Screening of crystals that contain boron for a target transverse speed of sound

Which of 9 crystals that contain boron has a transverse speed of sound of 5.0 km/s, within 0.2 km/s? Candidates are calculated one after another with PET-OMAD-S, run in UPET 0.3.1. Known volume per atom of the candidates, from previous calculations:

| candidate | structure | volume per atom (Å³) |
|---|---|---|
| In2BBi2P | I-4m2 | 27.37 |
| AlIn4BAs6 | P3m1 | 24.91 |
| GaIn4BAs6 | Cm | 24.51 |
| BPS4 | I-4 | 18.63 |
| Mg3ScB8 | P6/mmm | 9.55 |
| Sc3TlB | Pm-3m | 19.82 |
| In2BP3 | I-4m2 | 20.02 |
| MgTiB4 | Pmmm | 8.85 |
| GaBPN | P3m1 | 11.69 |

Previous results for crystals that contain boron indicate that a larger volume per atom mostly comes with a lower transverse speed of sound. Candidates were chosen with this in mind.

The first candidate is Mg3ScB8, with a transverse speed of sound of 6.8 km/s. Too high. Next comes BPS4, whose volume per atom is larger (18.63 Å³). Result: 3.5 km/s. Since the last value falls short of the target, a candidate with a smaller volume per atom is chosen. GaBPN (11.69 Å³) gives 5.0 km/s. This crystal meets the target. The search was completed in three runs.